**Which strain along [11-20] under uniaxial stress gives TaNbCo6 (P-6m2) the mean nearest-neighbour distance I wanted**

At what strain along [11-20] under uniaxial stress does TaNbCo6 (P-6m2) reach a mean nearest-neighbour distance of 2.4705 Å, within 0.0010 Å? I worked it out with PBE calculations in VASP. My runs are limited to -1.5, -0.75, 0, +0.75 and +1.5 %, with nothing in between.

At -1.5 % the first calculation gives 2.4605 Å. The result so far is too low, and stretching a crystal usually moves its atoms apart. That points to 0 %, and the run there gave 2.4811 Å. Fitting a straight line to the last two points puts the target near -0.77 %, so I ran the closest available setting, -0.75 %, and got 2.4709 Å. Since this is within the tolerance, I ended the search here.